Using the unnamed code with rVV10, we calculate the shear modulus of 15 crystals that contain oxygen one at a time, until one reaches 52.4 GPa within 4.0 GPa. For each candidate, the formation energy from earlier calculations is as follows.

| candidate | structure | formation energy (eV/atom) |
|---|---|---|
| SiGeSn2O8 | Immm | −1.9139 |
| BaSnO2 | P4mm | −2.0924 |
| AlGa2InO6 | Cm | −2.1028 |
| WMoO6 | Pmn2_1 | −2.1749 |
| TeCO | R3m | −0.1852 |
| NiO | rock salt | −0.6955 |
| MgO | rock salt | −2.9171 |
| GeSnO2 | P4mm | −1.3187 |
| NiCuH4O4 | P-1 | −0.8861 |
| CO2 | P4_2/mnm | −1.4400 |
| PtSe2O5 | C2/c | −0.6868 |
| Pt4Se3SO4 | P3m1 | −0.4086 |
| BiSbAs2O8 | Pm | −1.3726 |
| Ba2TiRuO6 | P4/mmm | −2.6830 |
| NbBr3O | C2/m | −1.6733 |

Earlier results for crystals that contain oxygen show that those with a higher formation energy mostly have a lower shear modulus. This guides the choice of candidates.

A first run on BaSnO2 yields 18.7 GPa.

Since the result falls short, the next pick has a lower formation energy: MgO at −2.9171 eV/atom, yielding 118.7 GPa.

The linear estimate from the last two results is a formation energy of about −2.3703 eV/atom. WMoO6, with −2.1749 eV/atom, is nearest among those left and gives 48.5 GPa.

This crystal is the one sought, so the search ends after three runs.